**Search over strain along [001] under uniaxial stress for a target volume per atom of Zn3Be3Se2S4 (Cm)**

Calculations with PBE in VASP 6.6.1 were used to find at which strain along [001] under uniaxial stress the volume per atom of Zn3Be3Se2S4 (Cm) came to 18.21 Å³, within 0.01 Å³. The calculations could be set up only at the following settings: -0.5, 0, +0.5 and +1 %.

A first run was made at 0 %, giving 18.26 Å³. At this point the result was too high. It is known that stretching a crystal usually gives it more volume, so the search moved to −0.5 %. This gave 18.22 Å³. The result matched the target of 18.21 Å³ within the tolerance, and no further runs were made.